The aim here is to find the strain along [001] under uniaxial stress at which the band gap of AlInP2 (P-4m2) reaches 1.496 eV, within 0.006 eV. Calculations with PBEsol in GPAW 26.7.0 provide the answer. Because runs can only be performed at -1, 0, +1 and +2 %, the question comes down to choosing among these settings.

Starting at -1 %, the calculation returns 1.535 eV. The search began at the edge of the range, where the result turned out too high. That narrowed the options to settings on one side only, and the following run, with +1 %, gives 1.458 eV. On a linear estimate, the target lies at about 0.0 %. The nearest setting that can be used is 0 %, and it gives 1.496 eV. This is within the tolerance of the target value, so no further runs are needed.

Taken together, the calculations described so far appear in the following table in the order in which they were run.

```
strain (%),band gap (eV)
-1,1.535
1,1.458
0,1.496
```